Calculations with revPBE+D3(BJ) in CP2K 2026.2 were used to find the biaxial strain in the (0001) plane that brings the mean nearest-neighbour distance of Se (P3_121) to 2.4611 Å within 0.0010 Å. The computed settings are restricted to -2.4, -1.2, 0, +1.2 and +2.4 %.

Starting at 0 %, the calculation gives 2.4548 Å. Too low. With only one run, the direction is unknown, so −1.2 % was tried next. The result is 2.4609 Å. This meets the target within the tolerance, so the search terminates.